## Search among films that contain sulfur for a target ionisation energy

An ionisation energy of 5.64 eV, within 0.05 eV, is looked for among 10 films that contain sulfur. Candidates are calculated singly with PBE in the unnamed code.

The mean nearest-neighbour distance of each candidate, known from earlier calculations, is listed in the table below.

| candidate | crystal structure | film | mean nearest-neighbour distance (Å) |
|---|---|---|---|
| SnPbSeS(11-20) | R3m | 10.7 Å | 2.697 |
| In2CS(11-20) | R3m | 11.5 Å | 2.272 |
| KYS2(11-20) | R-3m | 6.1 Å | 2.783 |
| MgCd4Te4S(010) | Cm | 9.1 Å | 2.689 |
| Ge2SnTe2S(010) | Cm | 6.3 Å | 2.630 |
| Ga2Ag2TeS3(110) | – | 8 Å, Te at the surface | 2.398 |
| SnPbTeS(11-20) | R3m | 8.8 Å | 2.768 |
| ZnBe3Te2S2(11-20) | R3m | 5.8 Å | 2.210 |
| CuAsS(100) | Pnma | 17.1 Å | 2.277 |
| GaCuS2(100) | Pmn2_1 | 3.8 Å | 2.217 |

Previous calculations on films that contain sulfur mostly show a lower ionisation energy for those with a larger mean nearest-neighbour distance. The search was guided accordingly. First, KYS2(11-20) is tried, giving 4.28 eV. Since the value is too low, a smaller mean nearest-neighbour distance is looked for. GaCuS2(100) (2.217 Å) is chosen and gives 5.18 eV. With the result below the target, ZnBe3Te2S2(11-20) is calculated next, as its mean nearest-neighbour distance of 2.210 Å is smaller. This yields 5.63 eV. The search is complete at this point. The crystal sought is this one, found after three runs.